## Finding the biaxial strain in the (001) plane that gives BeTe (zinc blende) a chosen Poisson's ratio

At which biaxial strain in the (001) plane does the Poisson's ratio of BeTe (zinc blende) reach 0.2189, within 0.0010? Calculations with PBEsol in Quantum ESPRESSO 7.5 answer this. For this question the available settings are -1.6, -0.8, 0, +0.8 and +1.6 %, and the answer must be drawn from among them.

The search starts at 0 %, where the calculation gives 0.2240. Since the value is too high and a single run gives no direction, a further run follows at +1.6 %. It gives 0.2131. A straight line through the last two points meets the target at about +0.75 %. The nearest available setting, +0.8 %, yields 0.2183. This lies within the tolerance of the target, so the search ends after three runs.